# Finding the shear strain between [0001] and [11-20] that gives ScAlGaN3 (P3m1) a chosen minimum direct gap

At which shear strain between [0001] and [11-20] does the minimum direct gap of ScAlGaN3 (P3m1) come to 1.923 eV, within 0.008 eV? I answered this with calculations using PBEsol in ABINIT. Only 0, +1.8, +3.6 and +5.4 % can be used as settings.

Starting at 0 %, I obtain 1.982 eV. First run: an extreme setting, and the value is too high. There is nothing further out in that direction, so the search moves the other way. +3.6 % gives 1.873 eV. Drawing a straight line through the two most recent results puts the target at roughly +1.9 %. The nearest setting I can use is +1.8 %. It gives 1.924 eV. This falls within the tolerance, which ends the search after three runs.